Question: which of the 8 crystals of the ReO3 type has an elastic constant C12 of 56 GPa, within 2 GPa? The elastic constant C12 is calculated with r2SCAN in the unnamed code, one candidate at a time. Mean nearest-neighbour distance of the candidates, from earlier calculations:

| candidate | mean nearest-neighbour distance (Å) |
|---|---|
| WO3 | 1.8982 |
| TcO3 | 1.8665 |
| Cu3N | 1.8934 |
| Na3P | 2.7426 |
| MoO3 | 1.8948 |
| ReO3 | 1.8733 |
| OsO3 | 1.8646 |
| Ag3P | 2.3867 |

In earlier results for crystals of the ReO3 type, the elastic constant C12 is mostly lower where the mean nearest-neighbour distance is larger. This is used to select among the candidates.

First, OsO3. Result: 74 GPa.

Above the target, so the choice moves to a larger mean nearest-neighbour distance. WO3 (1.8982 Å) gives 50 GPa.

Too low, so a crystal with a smaller mean nearest-neighbour distance is next: TcO3, with mean nearest-neighbour distance 1.8665 Å. It gives 56 GPa.

The target is 56 GPa, and this crystal meets it. Total: three runs.